**Finding the pressure that sets the volume per atom of Al2AsP (Cm)**

We seek the pressure that brings the volume per atom of Al2AsP (Cm) to 21.9 Å³. The tolerance is 0.1 Å³. Calculations use MACE-MPA-0 in MACE. Calculations are available only at 0, 1.5, 3 and 6 GPa.

The search begins at 1.5 GPa, with a result of 21.6 Å³.

So far the value is too low. The next setting is 0 GPa, chosen because pressure lowers the volume per atom. It gives 21.9 Å³. The tolerance is met, and the search ends here.